Choice of biaxial strain in the (001) plane for a set mean nearest-neighbour distance of TaAlO4 (C2/m)

This entry seeks the biaxial strain in the (001) plane at which TaAlO4 (C2/m) has a mean nearest-neighbour distance of 1.825 Å. A deviation of 0.002 Å is accepted. The runs use PET-OMAD-S in UPET 0.3.1. The permitted settings are -3.6, -2.4, -1.2 and 0 %. Runs at other settings are not possible.

A first calculation at 0 % yields 1.867 Å. It is known that stretching a crystal usually moves its atoms apart. The value reached so far is too high. The next run therefore uses -1.2 %. Its result is 1.856 Å. A straight line through the last two runs reaches the target at about -4.6 %. The nearest available setting is -3.6 %. It gives 1.826 Å. The result matches the target of 1.825 Å within the tolerance. The search stops after three runs.